We search 9 selenium vacancies for a defect formation energy of 2.764 eV, within 0.020 eV, and calculate the defect formation energy for one candidate at a time with PBE+D3(BJ) in GPAW.

Earlier calculations supply the maximum shift of a host atom for all candidates, and I list them here.

```
candidate,crystal structure,defect,max. shift of a host atom (Å)
Ga4TeSeS2,P3m1,"Se vacancy, cell of 31 atoms",0.2
W3MoSe4S4,Pm,"Se vacancy (site 1 of 4), cell of 23 atoms",0.1
Ga2TeSe,P3m1,"Se vacancy (site 3 of 4), cell of 47 atoms",0.5
Mo2Se3S,P3m1,"Se vacancy (site 3 of 3), cell of 23 atoms",0.0
NbTeSe,P3m1,"Se vacancy (site 3 of 4), cell of 35 atoms",0.6
GaInTeSe,P3m1,"Se vacancy (next to 3 Ga), cell of 31 atoms",0.9
TaMo3Se8,P-6m2,"Se vacancy (site 3 of 4), cell of 35 atoms",0.1
HfReSe2S2,P-6m2,"Se vacancy, cell of 23 atoms",0.4
TaNbW2Se8,P-6m2,"Se vacancy (site 4 of 4), cell of 35 atoms",0.1
```

Among selenium vacancies, a larger maximum shift of a host atom mostly goes with a lower defect formation energy, according to earlier results. This guides which candidate I pick next. The first candidate is the Se vacancy in Ga2TeSe, and its defect formation energy is 3.111 eV. To bring the result down, we look for a crystal with a larger maximum shift of a host atom. The Se vacancy in GaInTeSe, at 0.9 Å, gives 2.686 eV. The value falls short of the target. We therefore try the Se vacancy in NbTeSe, which has a smaller maximum shift of a host atom of 0.6 Å, and obtain 2.769 eV. This matches 2.764 eV within the tolerance, so the search ends here after three runs.